### What pressure brings CdF2 (fluorite) to the wanted lattice thermal conductivity at 300 K

Problem: find the pressure for which the lattice thermal conductivity at 300 K of CdF2 (fluorite) is 6.8 W/(m K), within 0.3 W/(m K). Method: calculations with PBEsol, carried out in Quantum ESPRESSO 7.5. Keep in mind that the crystal can be computed at 0, 3, 6, 9 and 12 GPa only.

The first run, at 0 GPa, gives 3.9 W/(m K).

Next comes 3 GPa, which gives 5.3 W/(m K). It is chosen because the first run, made at the extreme setting, gave a value that was too low, so only settings on the opposite side are left to try.

The linear estimate from the last two runs is about 6.2 GPa. The closest setting we can use is 6 GPa, and there the result is 6.9 W/(m K).

That result is close enough to 6.8 W/(m K), and the search stops after three runs.